**Searching films with (010) faces for a target electron affinity**

Which of 11 films with (010) faces has an electron affinity of 4.2 eV, within 0.1 eV? The electron affinity is calculated for one candidate at a time. The calculations use PBEsol in Quantum ESPRESSO 7.5.

Each candidate's band gap comes from an earlier calculation. The table gathers these values.

| candidate | crystal structure | film | band gap (eV) |
|---|---|---|---|
| Na3PN2O6(010) | Imm2 | 15.7 Å | 2.282 |
| NbVO5(010) | Cm | 3.7 Å | 2.256 |
| Li4SiGeO6(010) | Cm | 4.7 Å | 4.064 |
| SrCl2(010) | Pnnm | 16.6 Å | 5.014 |
| ZrHfO4(010) | Pc | 5.0 Å | 3.451 |
| AlGa2InS6(010) | Cm | 3.7 Å | 1.421 |
| Na2SO4(010) | Fddd | 7.3 Å | 4.286 |
| YTaO4(010) | P2/c | 10.8 Å | 4.130 |
| Hg2SeS(010) | Cm | 6.4 Å | 1.161 |
| AlBN2(010) | Pmc2_1 | 20.1 Å | 2.006 |
| BiSb3Te4Se2(010) | Cm | 8.4 Å | 0.737 |

The choice is guided by earlier results. In films with (010) faces, the band gap and the electron affinity mostly move in opposite directions. A larger band gap points to a smaller electron affinity.

Start with YTaO4(010). The calculation gives 3.5 eV.

Too low. The next candidate needs a smaller band gap. That is ZrHfO4(010), at 3.451 eV. Its result is 3.8 eV.

A straight line through the last two results puts the target at a band gap of about 2.546 eV. Among the crystals left, Na3PN2O6(010) comes nearest, at 2.282 eV. It gives 2.9 eV.

Against the rule of thumb, Na3PN2O6(010) moved the result away from the target. The band gap is not the only factor. The search continues. Since the value is below the target, the next candidate has a smaller band gap: BiSb3Te4Se2(010) at 0.737 eV, giving 4.2 eV.

This is the crystal we were looking for.